The task is to find the pressure at which Si6GeSn (P-42m) has a volume per atom of 21.68 Å³, within 0.03 Å³. The runs use SevenNet-0 in SevenNet 0.13.0. The calculations can be done at 0, 0.5, 1, 1.5 and 2 GPa and at no other setting.

At 0 GPa, the first run gives 22.11 Å³. Because pressure lowers the volume per atom and the current value is too high, the next setting to try is 0.5 GPa. This yields 21.97 Å³. From the last two runs, a straight line puts the target at about 1.54 GPa. At 1.5 GPa the value is 21.70 Å³. This lies within the tolerance. The search ends.